**Which biaxial strain in the (10-10) plane brings Ge3N4 (P31c) to the wanted strain normal to the plane?**

The task is to find the biaxial strain in the (10-10) plane that brings the strain normal to the plane of Ge3N4 (P31c) to 1.45 %, within 0.10 %. Calculations with PET-OMAD-S in UPET 0.3.1 answer it. At present the workflow accepts just the settings -2, -1, +1 and +2 %.

The first run, at +1 %, gives -0.74 %. The last run leaves the value too low. It is known that a crystal that is stretched in a plane usually gets thinner across it. Accordingly, the next run takes -1 %, giving 0.74 %. A linear estimate from the last two runs puts the target near -2.0 %. We run the nearest available setting, -2 %, and get 1.52 %. That meets the tolerance, and the search for 1.45 % ends here.